Calculations with PET-OMat-S in UPET 0.3.1 are used, one candidate at a time, to find which of 10 crystals of four elements has a mean nearest-neighbour distance of 2.407 Å to within 0.030 Å. Each candidate's mean atomic mass is known in advance, as the following table shows.

```json
[
  {"candidate": "ZnPbAsP", "structure": "R3m", "mean atomic mass (u)": 95},
  {"candidate": "TiAlAgRu", "structure": "I-4m2", "mean atomic mass (u)": 71},
  {"candidate": "YGaInN3", "structure": "Imm2", "mean atomic mass (u)": 53},
  {"candidate": "Li2IrReO6", "structure": "R3", "mean atomic mass (u)": 49},
  {"candidate": "Y2ZnSnS6", "structure": "P-6m2", "mean atomic mass (u)": 55},
  {"candidate": "AlB3AsN3", "structure": "Cm", "mean atomic mass (u)": 22},
  {"candidate": "Cu3Ag2BrCl4", "structure": "R3m", "mean atomic mass (u)": 63},
  {"candidate": "K2TaSbO6", "structure": "P4/mmm", "mean atomic mass (u)": 48},
  {"candidate": "Zn4CdSe3S2", "structure": "I-4m2", "mean atomic mass (u)": 67},
  {"candidate": "ZnNiCuAu", "structure": "F-43m", "mean atomic mass (u)": 96}
]
```

Among crystals of four elements, a higher mean atomic mass has mostly gone with a larger mean nearest-neighbour distance in earlier results, and the choice of candidates follows this. For Li2IrReO6, the first candidate, the mean nearest-neighbour distance comes out as 1.934 Å. Since the value is too low, a crystal with a higher mean atomic mass is chosen next. This is TiAlAgRu, with 71 u, and it gives 2.672 Å. The last two results, joined by a straight line, point to a mean atomic mass of about 63 u. With 63 u, Cu3Ag2BrCl4 comes closest of the remaining candidates. Its result is 2.410 Å. Since the result is close enough to the target of 2.407 Å, this is the crystal sought, found after three runs.